**Selecting among crystals that contain titanium by Fermi velocity**

To find which of 10 crystals that contain titanium has a Fermi velocity of 3.48 ×10⁵ m/s within 0.10 ×10⁵ m/s, candidates are calculated singly with AM05 in Elk 10.4.9. Before these calculations, all structures had been relaxed with PBE. Known values of the mean atomic mass for all candidates are given below.

| candidate | structure | mean atomic mass (u) |
|---|---|---|
| TiRu | CsCl type | 74 |
| TiNbC2 | P4/mmm | 41 |
| HfTiC2 | P4/mmm | 63 |
| TiSi2 | fluorite | 35 |
| TiVC2 | P4/mmm | 31 |
| TiTaC2 | P4/mmm | 63 |
| TiMoN2 | P-3m1 | 43 |
| TiCu | R-3m | 56 |
| TiCu | P4/nmm | 56 |
| TiGa3 | I4/mmm | 64 |

Among crystals that contain titanium, a higher mean atomic mass has mostly gone with a higher Fermi velocity in earlier results. The search uses this to pick the next candidate. A first calculation for TiRu yields 6.33 ×10⁵ m/s. Too high, so the search moves to a lower mean atomic mass. TiMoN2, with 43 u, gives 3.39 ×10⁵ m/s. This crystal meets the target of 3.48 ×10⁵ m/s, so the search stops here.